## Search over share of Mg replaced by Cd for a target elastic constant C44 of PrMg3 (Fm-3m)

This search looks for the share of Mg replaced by Cd that gives PrMg3 (Fm-3m) an elastic constant C44 of 27.2 GPa, within 0.4 GPa. All runs use MACE-MPA-0 in MACE 0.3.16. The choice is limited to 0, 33.3, 66.7 and 100 %. Runs at other settings are not possible.

First setting 66.7 %. The value comes out as 28.3 GPa. The value lies above the target. A second run at 33.3 % should show the direction. It gives 33.9 GPa. The value moved away from the target. 100 %, on the other side, gives 27.0 GPa. This is close enough. The search is complete after three runs. Exactly 27.2 GPa corresponds to about 94.9 %, interpolated between runs.